Using PET-OMAD-S in UPET 0.3.1, we calculate the shear modulus of 11 crystals of space group P4/nmm one at a time until we find one that reaches 49.46 GPa within 4.00 GPa.

Earlier calculations provide the volume per atom for each of the candidates, and we collect these values in the table that follows.

```
candidate  volume per atom (Å³)
BaSrAl8                   22.34
HfSnSe                    21.07
CsLiS                     24.97
KMgSb                     31.06
NaMgBi                    28.61
HfTiN2                    10.49
SrZnSbF                   21.13
HfAg                      18.83
InAlN2                    10.64
RbMgBi                    35.03
BaMgSi                    27.33
```

Earlier results for crystals of space group P4/nmm show that those with a larger volume per atom mostly have a lower shear modulus, and this guides our choice among the candidates. We start with HfAg, whose shear modulus comes out as 54.46 GPa. This is too high, so a crystal with a larger volume per atom is chosen next: SrZnSbF, with a volume per atom of 21.13 Å³. It gives 18.72 GPa. A linear estimate from the last two results places the target near a volume per atom of 19.15 Å³. Among those left, HfSnSe comes closest with 21.07 Å³, and the calculation gives 50.70 GPa. With this result inside the tolerance, we have found the crystal we were looking for.